## A crystal with the wanted ionisation energy among films that contain titanium

Which of these 12 films that contain titanium has an ionisation energy of 7.80 eV, within 0.10 eV? The ionisation energy is calculated with PBEsol in Quantum ESPRESSO 7.5, one candidate at a time.

The table below lists the mean nearest-neighbour distance of each candidate, as found in earlier calculations.

\begin{tabular}{lrrr}
\hline
candidate & crystal structure & film & mean nearest-neighbour distance (Å) \\
\hline
ZrTiPb2O6(010) & Amm2 & 4.0 Å & 1.979 \\
Ti3SeO5(001) & – & 14 Å, Se at the surface & 1.883 \\
TiGeO4(010) & Cmmm & 9.6 Å & 1.880 \\
Sr2TiSnO6(100) & I4/m & 11.2 Å & 2.043 \\
TiO2(010) & Pnma & 3.7 Å & 1.811 \\
TiC(110) & zinc blende & 10.0 Å & 1.984 \\
ZrTiS4(010) & P2\_1/m & 3.7 Å & 2.312 \\
Ti3Zn2O8(0001) & R-3m & 9.4 Å & 1.926 \\
TiZnO3(0001) & R-3 & 9.2 Å & 1.886 \\
Ti2NiPtGe2(11-20) & R3m & 8.1 Å & 2.389 \\
BaSrZrTiO6(100) & I-4 & 11.4 Å & 2.058 \\
TiPtGe2(100) & Pmn2\_1 & 3.7 Å & 2.466 \\
\hline
\end{tabular}

For films that contain titanium, earlier results point to a rule: a larger mean nearest-neighbour distance usually means a lower ionisation energy. That guides the choice of candidates.

1. A first calculation for TiPtGe2(100) gives an ionisation energy of 4.26 eV.
2. The result is below the target, so the next candidate should have a smaller mean nearest-neighbour distance. TiZnO3(0001), with 1.886 Å, comes out at 6.50 eV.
3. Since that is too low, we pick TiO2(010), whose mean nearest-neighbour distance is smaller at 1.811 Å. Its result is 7.84 eV.

This crystal is the one we were after, and the search ends.